## Finding the biaxial strain in the (0001) plane that gives Ag (hcp) the right volume per atom

Calculations with PBE in SIESTA 5.4.2 are used to track down the biaxial strain in the (0001) plane at which the volume per atom of Ag (hcp) comes to 17.6 Å³, allowing a margin of 0.1 Å³. Runs are available at -3.6, -2.4, -1.2 and 0 % and at no other settings.

The search begins at 0 %, where the result is 18.2 Å³. It is known that stretching a crystal usually gives it more volume. Since the value found so far is too high, the search shifts accordingly to -2.4 %, where the result is 17.6 Å³. The result sits close enough to the target to count as a hit, and the search finishes after two runs.